We want the pressure at which the density of HfSnPb2O6 (P4/mmm) comes to 10.58 g/cm³, give or take 0.04 g/cm³. Calculations with r2SCAN in VASP should tell us. Keep in mind that the calculations can only be done at 0, 5, 10, 15 and 20 GPa.

First up is 0 GPa, giving 9.73 g/cm³. So far the result is too low. We know that pressure raises the density, so that points to 5 GPa as the next setting. It gives 9.99 g/cm³. The straight line through the two most recent runs hits the target around 16.3 GPa. At 15 GPa, the nearest available setting, we get 10.45 g/cm³. A linear estimate from the last two points puts the target near 17.8 GPa, so we run the closest setting, 20 GPa, and get 10.66 g/cm³. This one does not converge on a setting. The target, 10.58 g/cm³, lies between what 15 GPa and 20 GPa give, and both are outside the tolerance. 20 GPa comes closest with 10.66 g/cm³. Linear interpolation suggests about 18.1 GPa would hit it.